We search 11 crystals of space group P-6m2 for one with a minimum direct gap of 4.966 eV within 0.200 eV, calculating minimum direct gap with LAK in VASP for one candidate at a time. Geometries were taken from a preceding r2SCAN relaxation.

Known values of mean atomic mass for all candidates are as follows.

```
candidate  mean atomic mass (u)
SiGeO4                     27.5
AlGaIn2S6                  51.9
GeSnO4                     42.6
BaSrPt2O6                  71.1
Ba2TlPCl2                  96.8
SnSiO4                     35.1
HfGeO4                     52.5
Pb6SeS5                   123.5
SiCO4                      17.3
HfSiO4                     45.1
GaInN2                     53.1
```

Earlier results for crystals of space group P-6m2 show that a higher mean atomic mass mostly accompanies a smaller minimum direct gap. This trend guides the choice of candidates. The search starts with Pb6SeS5: 1.879 eV. The value falls short of the target. BaSrPt2O6, whose mean atomic mass is lower at 71.1 u, is calculated next. It gives 2.421 eV. The result is too low. Next is a crystal with a lower mean atomic mass: SnSiO4, with 35.1 u. It gives 3.638 eV. The last value lies below the target. Moving to a lower mean atomic mass, SiCO4 (17.3 u) is calculated, and 5.545 eV is obtained. A linear estimate in mean atomic mass gives about 22.7 u. The best match left is SiGeO4 (27.5 u), with 4.943 eV. This is the crystal that was sought, and the search ends.